**Identifying crystals of space group R-3m with a target maximum zone-centre phonon frequency without LO shift**

Using UPET 0.3.1 at the PET-OMat-S level, we calculate the maximum zone-centre phonon frequency without LO shift of 12 crystals of space group R-3m one at a time until a value of 151 cm⁻¹, within 20 cm⁻¹, is found.

The bulk modulus of each candidate, known from earlier calculations, is listed below.

| candidate | bulk modulus (GPa) |
|---|---|
| Al3Co | 103 |
| Co3Cu | 176 |
| Sc4Ga2PtIr | 111 |
| GdY | 34 |
| MnFe2Ni12Pt | 183 |
| CoNi2Ru | 215 |
| Zn2Cu5 | 123 |
| HfNb6N7 | 267 |
| Nb3V2CN4 | 275 |
| SrGaAg2 | 42 |
| Sc3In2N5 | 177 |
| Bi2TeSe | 47 |

Previous results for crystals of space group R-3m reveal a positive correlation: those with a higher bulk modulus mostly exhibit a higher maximum zone-centre phonon frequency without LO shift. This informs the order of evaluation.

The first candidate, Zn2Cu5, gives a maximum zone-centre phonon frequency without LO shift of 239 cm⁻¹. As this exceeds the target, a crystal with a lower bulk modulus is chosen next: Al3Co, with 103 GPa, which gives 370 cm⁻¹. Contrary to expectation, Al3Co takes the result further from the target. The bulk modulus is thus not all that matters, and the search proceeds. Since the result lies above the target, the next candidate should have a lower bulk modulus. The choice is SrGaAg2 (42 GPa), giving 154 cm⁻¹. The target is reproduced within the tolerance, and this crystal is accordingly selected.